**Finding a target bulk modulus among elemental crystals**

We search 11 elemental crystals for a bulk modulus of 151.68 GPa within 6.00 GPa, running PET-OMat-S in UPET for one candidate after another.

The volume per atom of each candidate is known from earlier calculations:

```
candidate  structure  volume per atom (Å³)
Ni            I4/mmm                 10.86
Ti               hcp                 17.33
Os               hcp                 14.36
Ta            P6/mmm                 18.66
Ni               fcc                 10.76
Fe               hcp                 10.21
Pd             Fd-3m                 16.18
Cu               hcp                 11.81
Rb               fcc                 91.39
Pt               fcc                 15.63
Ni               hcp                 10.81
```

Earlier results for elemental crystals show that those with a larger volume per atom mostly have a lower bulk modulus. This guides the choice of the next candidate.

We start with Ni (hcp). Its bulk modulus comes out as 203.55 GPa.

Above the target, so the search turns to a larger volume per atom. Ti, at 17.33 Å³, yields 107.99 GPa.

A straight line through the two latest results suggests a volume per atom of about 14.35 Å³. The next run is for Os, at 14.36 Å³, and gives 383.68 GPa.

The result is above the target. We move to a larger volume per atom and try Pd (16.18 Å³), which gives 150.93 GPa.

This is the crystal the search was looking for.